A search over the strain along [1-100] under uniaxial stress for a target volume per atom in ReB2 (P6_3/mmc)

For ReB2 (P6_3/mmc), the task is to find the strain along [1-100] under uniaxial stress at which the volume per atom comes to 9.15 Å³, give or take 0.01 Å³. The runs were done with PBEsol in VASP. One thing to be aware of is that the setting cannot be varied freely. Runs are possible at -2, -1, 0, +1 and +2 % and at no other values.

The first run, at 0 %, gives 9.03 Å³. The current result is too low, and stretching a crystal usually gives it more volume. Putting those two together, the next setting to try was +2 %. It gave 9.15 Å³. This is close enough to the target of 9.15 Å³, and the search ends after two runs.